For ScNbC2 (R-3m), we want an in-plane stress of -3.3 GPa (within 0.4 GPa) and ask which biaxial strain in the (0001) plane gives it. Calculations with MACE-MPA-0 in MACE were used to find out. Our choice was restricted to the settings we could actually run, which were -1, -0.5, +0.5 and +1 %.

At -0.5 %, the result is -2.1 GPa. So far the value is too high. We know that more stretching needs more tensile stress, so the next step was -1 %, which gave -4.3 GPa. We could not find a setting that hits -3.3 GPa within the tolerance. It sits between the results of the neighbouring settings -1 % and -0.5 %. Of these, -1 % comes closest with -4.3 GPa. Drawing a straight line between them suggests the target would be reached at about -0.77 %.